The goal is the biaxial strain in the (001) plane at which Cs2LiVO4 (Cmc2_1) has a volume per atom of 18.88 Å³, to within 0.05 Å³. Each run uses PBEsol in VASP. Runs are possible only at -2, -1, 0, +1 and +2 %.

We start at 0 % and get 18.49 Å³. The result is too low, and stretching a crystal usually gives it more volume. So +1 % is the next setting. It yields 18.77 Å³. The last step went the right way, but not far enough. We go further, to +2 %, and get 19.04 Å³. Result of the search: no setting fits. 18.88 Å³ sits between the values for the neighbours +1 % and +2 %, and both are too far off. The nearer is +1 %, at 18.77 Å³. Joining the two results by a straight line gives about +1.4 %.